Among 9 point defects in crystals that contain tungsten, a crystal with a substitution energy of -0.20 eV (tolerance 0.05 eV) is sought. Candidates are calculated one after the other with PET-OMat-S using UPET 0.3.1. Values of the change in volume per atom are available for all candidates from earlier calculations. They are set out in the following table.

| candidate | crystal structure | defect | change in volume (%) |
|---|---|---|---|
| Al5W | P6_322 | Ga-doped, cell of 36 atoms | 0.1 |
| Ta2W2Mo | R3m | Ti-doped, cell of 35 atoms | 0.1 |
| WN | P6_3/mmc | Sn-doped, cell of 32 atoms | 1.7 |
| Pt2WMo | Pmm2 | Mn-doped, cell of 32 atoms | -0.6 |
| WMoSi4 | P2 | Ge-doped, cell of 36 atoms | 0.6 |
| ThWB4 | Cmmm | Y-doped, cell of 24 atoms | -1.6 |
| HfNbW2C3 | R3m | Mo-doped, cell of 28 atoms | -0.8 |
| W2MoC3 | P-6m2 | P-doped, cell of 24 atoms | 3.4 |
| NbAl10W | P312 | Cd-doped, cell of 48 atoms | 1.1 |

For point defects in crystals that contain tungsten, a higher substitution energy has mostly been found together with a larger change in volume per atom in earlier results, and candidates are chosen on this basis.

1. The search is begun with Ge-doped WMoSi4, for which 0.77 eV is obtained.
2. Since the result is too high, a smaller change in volume per atom is required. The candidate Mn-doped Pt2WMo (-0.6 %) gives 0.17 eV.
3. A straight line through the last two results puts the target at a change in volume per atom of about -1.3 %. Of the candidates left, Y-doped ThWB4 comes nearest, at -1.6 %. It gives -0.18 eV.

This is the crystal that was sought, and the search ends after three runs.